The target is a lattice parameter c of 15.771 Å for Hf3Sn3N8 (R-3m), within 0.004 Å. I varied the share of Hf replaced by Zr and calculated each setting with PET-OMat-S in UPET. The settings available to me are 0, 33.3, 66.7 and 100 %, and nothing in between.

At 100 %, the first result is 15.796 Å. My first run sat at the very end of the available settings. Its value came out too high. So the search can only move in one direction. I ran 33.3 % next. The result is 15.743 Å.

The linear estimate from the last two runs is about 69 %. I used 66.7 %, the closest setting, and got 15.769 Å. This one is within the tolerance. The search is finished.

Here are all the runs, in the order I made them.

| share replaced (%) | c (Å) |
|---|---|
| 100 | 15.796 |
| 33.3 | 15.743 |
| 66.7 | 15.769 |